Which of 8 crystals of space group R3m has a bulk modulus of 81 GPa, within 4 GPa? To find out, we calculate the bulk modulus with PET-OMat-S in UPET, one candidate at a time. Previous calculations provide a starting point: the volume per atom of each candidate, shown here.

```
candidate	volume per atom (Å³)
Ga5AsP4	21.428
InBSbN	17.741
Mg2Cd2TeSe3	30.130
TaWMoC2	12.147
ZnCd3Te3Se	32.987
B4SbAsP2	13.907
Mg7Te5Se2	32.270
Al2In3Sb2As3	29.794
```

Previous results give us a rule of thumb for crystals of space group R3m. When their volume per atom is larger, their bulk modulus is mostly lower, and this guides the choice.

Our first calculation, for TaWMoC2, gives 280 GPa. That is too high, so the next pick has a larger volume per atom: ZnCd3Te3Se, at 32.987 Å³. It gives 38 GPa. The last two results, joined by a straight line, reach the target at a volume per atom of about 29.284 Å³. Among the remaining crystals, Al2In3Sb2As3 is nearest with 29.794 Å³, giving 47 GPa. A linear estimate from the last two results points to a volume per atom near 17.732 Å³. Of those still untested, InBSbN is closest at 17.741 Å³, and it comes out at 83 GPa. With this result, the search is over: this is the crystal we wanted, found after four runs.